### Finding the pressure that gives MoC (WC type) its target change in volume per atom

The question for MoC (WC type) is at which pressure its change in volume per atom reaches -0.9 %, within 0.1 %. We answer it with PET-OMat-S calculations in UPET. We can run the calculations at 3, 6, 9 and 12 GPa and at no other settings.

Starting point: 6 GPa, which gives -1.7 %. Too low so far. One run is not enough to know which way to go, so a second one at 12 GPa follows, giving -3.2 %.

From the last two runs, a linear estimate lands at about 2.8 GPa. The closest setting we can use is 3 GPa. Result: -0.9 %. That is inside the tolerance, so the search stops here after three runs.